### Target mean nearest-neighbour distance of Ti3Co7Mo3 (R3m): scan over biaxial strain in the (11-20) plane

The question was at which biaxial strain in the (11-20) plane the mean nearest-neighbour distance of Ti3Co7Mo3 (R3m) would come to 2.4457 Å, with a tolerance of 0.0020 Å. Calculations with PBEsol in VASP 6.6.1 were used to answer it. Runs were limited to -1.5, -0.75, 0, +0.75 and +1.5 %, and the answer was sought among these settings only.

The first run, at 0 %, gave 2.4368 Å. Because stretching a crystal usually moves its atoms apart, a value that was too low pointed towards +1.5 %. The run at +1.5 % gave 2.4469 Å. This was close enough to the target, and we stopped the search at that point.